Which of 8 crystals that contain arsenic has a degree of spin polarisation near the Fermi level of 23.62 %, within 4.00 %? We answer this by calculating candidates one by one with LAK in VASP. All structures were first relaxed with PBEsol and then used as they were. Below we list the mean atomic mass of all candidates, which is already known.

```
candidate,structure,mean atomic mass (u)
Ce2AsICl2,P4mm,92
MnAlFeAs,P2_1,53
MnFeAs,P-62m,62
BaCo2As2,I4/mmm,81
CaMnFeAs2,I-4m2,60
K4CuAs2,R-3m,53
VPb2AsO6,Pmm2,64
LiFeAs,P4/nmm,46
```

In earlier results for crystals that contain arsenic, the mean atomic mass and the degree of spin polarisation near the Fermi level mostly rise together, those with a higher mean atomic mass having a higher degree of spin polarisation near the Fermi level. We follow this trend in choosing.

We begin with MnAlFeAs, which gives 7.54 %. This is too low, so we turn to a crystal with a higher mean atomic mass: MnFeAs, with 62 u. It gives 24.56 %. This crystal is the one we were looking for, found after two runs.